For AlMo4C3 (P6_3/mmc), we look for the strain along [11-20] under uniaxial stress at which the uniaxial stress equals 6.5 GPa within 0.6 GPa. Each run uses PBEsol in GPAW 26.7.0. The calculations cover only the settings -3, -1.5, +1.5 and +3 %.

A first calculation at -1.5 % returns -4.3 GPa. The value so far is too low. Since more stretching needs more tensile stress, the next run moves to +3 %, which gives 6.7 GPa. This meets the target 6.5 GPa within the tolerance and ends the search after two runs.